Finding the pressure that gives CoNiAsP (Pmm2) a target lattice parameter a

The target here is a lattice parameter a of 3.42 Å for CoNiAsP (Pmm2), accepted within 0.01 Å. Runs at different values of the pressure are calculated with PBEsol in VASP until one meets it. No run can be made at settings other than 0, 4, 8 and 16 GPa.

The starting point is 4 GPa, and the result there is 3.44 Å.

The next setting follows from the fact that pressure usually shortens the lattice parameters. Since the value so far is too high, the run is made at 8 GPa, and the result is 3.42 Å.

This result is within the tolerance, so the search ends here.